This part looks for a crystal among 12 films that contain sulfur whose ionisation energy is 6.0 eV, with a tolerance of 0.1 eV. Candidates are calculated one after the other with PBEsol, using VASP. The mean nearest-neighbour distance of each candidate is already known from earlier calculations and is listed in the table below.

| candidate | crystal structure | film | mean nearest-neighbour distance (Å) |
|---|---|---|---|
| Mg5TeS4(11-20) | R-3m | 3.8 Å | 2.418 |
| Pb5Te2Se2S(11-20) | R3m | 4.4 Å | 2.821 |
| ZrHgS3(11-20) | R-3c | 6.6 Å | 2.428 |
| GaBSO2(010) | Ima2 | 18.0 Å | 1.659 |
| BaSrS2(110) | – | 8 Å, Ba at the surface | 2.941 |
| CuAgS(010) | Pnma | 7.9 Å | 2.259 |
| In2SeS(100) | Pmn2_1 | 8.1 Å | 2.596 |
| Hg5TeSe2S2(100) | Imm2 | 8.7 Å | 2.567 |
| AlAuS3(010) | Cc | 11.3 Å | 2.260 |
| CaCdS2O8(010) | Amm2 | 10.4 Å | 1.621 |
| GaInS3(10-10) | R32 | 7.4 Å | 2.352 |
| Rb3Tl2AuS3(100) | – | 10 Å, Tl at the surface | 2.834 |

Earlier results for films that contain sulfur show that those with a larger mean nearest-neighbour distance mostly have a lower value of the ionisation energy. This was used to guide the choice of candidates.

Pb5Te2Se2S(11-20) is calculated first, with a result of 4.8 eV. The result lies below the target, so AlAuS3(010) is tried next, as its mean nearest-neighbour distance is smaller (2.260 Å). It gives 6.1 eV. The result is within the tolerance, which means this crystal is the answer, found after two runs.